## The pressure required for a prescribed volume per atom in PtS (P4_2/mmc)

At which pressure does PtS (P4_2/mmc) attain a volume per atom of 17.95 Å³ within 0.07 Å³? I address this question with PBEsol in SIESTA. For this question I was limited to 0, 3, 6 and 12 GPa.

I start at 0 GPa and obtain 18.39 Å³. At this point my result was too high. It is known that pressure lowers the volume per atom, so the next setting I chose was 6 GPa, and it yielded 17.65 Å³.

A linear estimate from the last two points gives about 3.6 GPa. I therefore run at 3 GPa, the nearest available setting, and get 18.00 Å³. This matches the target of 17.95 Å³ within the tolerance, so I stopped the search after three runs.